Which of 11 crystals of space group P-31m has a transverse speed of sound of 2.28 km/s, within 0.06 km/s? We calculate the transverse speed of sound with MACE-MPA-0 in MACE, one candidate at a time.

Here is the mean atomic mass of each candidate, known before the search begins.

```
candidate	mean atomic mass (u)
W2N	127
SrAs2O6	37
Sc2GaIn3Cu6O12	45
AlIn5Ag6O12	60
Ni2Rh7	93
Fe7Ni2	56
MgNi5Te6	90
ScGaCu2O4	38
Mo2N	69
PbAs2O6	50
Cr2N	39
```

A useful pattern from earlier results: among crystals of space group P-31m, a higher mean atomic mass mostly comes with a lower transverse speed of sound. We will use this as a guide. Starting with Cr2N, we get a transverse speed of sound of 3.98 km/s. Too high. The next candidate should have a higher mean atomic mass, so we take W2N, at 127 u, and get 2.28 km/s. This lies within the tolerance, so the search ends with this crystal.